Candidates are calculated one after another until one has a minimum direct gap of 1.5 eV, within 0.1 eV. The pool holds 13 crystals of three elements. The method is r2SCANh in VASP. The crystal structures had been relaxed beforehand with r2SCAN. The following table lists each candidate with its mean atomic mass.

| candidate | mean atomic mass (u) |
|---|---|
| AgSbO3 (R-3) | 56 |
| HfTiO4 (Pmmm) | 48 |
| Hf3TiO8 (P2/m) | 59 |
| Ge2PbS3 (Immm) | 75 |
| Ag2GeTe3 (Cmc2_1) | 112 |
| TiRuO3 (Cc) | 39 |
| In4SbP3 (P-43m) | 84 |
| AgPO3 (R-3) | 37 |
| NaSrP (half-Heusler) | 47 |
| ScCuS2 (P-4m2) | 43 |
| TaNbN2 (Pc) | 75 |
| LiMgSb (P6_3mc) | 51 |
| KCdP (P4/nmm) | 61 |

Among crystals of three elements, a higher mean atomic mass mostly goes with a smaller minimum direct gap. This rule comes from earlier results. It is used to pick the next candidate.

The first candidate is Hf3TiO8. Its minimum direct gap comes out as 3.6 eV. The target is lower. Hence Ag2GeTe3 is tried, whose mean atomic mass is higher at 112 u. Its value is 0.7 eV. The value is too low. The search moves to a lower mean atomic mass. For In4SbP3, with 84 u, the result is 0.8 eV. This is below the target. The next candidate should have a lower mean atomic mass. The choice is Ge2PbS3 (75 u), which gives 0.5 eV. The step to Ge2PbS3 went the wrong way. The rule of thumb does not always hold. The mean atomic mass is one factor among others. A result that is too low calls for a lower mean atomic mass. The candidate KCdP has 61 u. It yields 1.5 eV. The target of 1.5 eV is met by KCdP, with 1.5 eV. The search used five runs.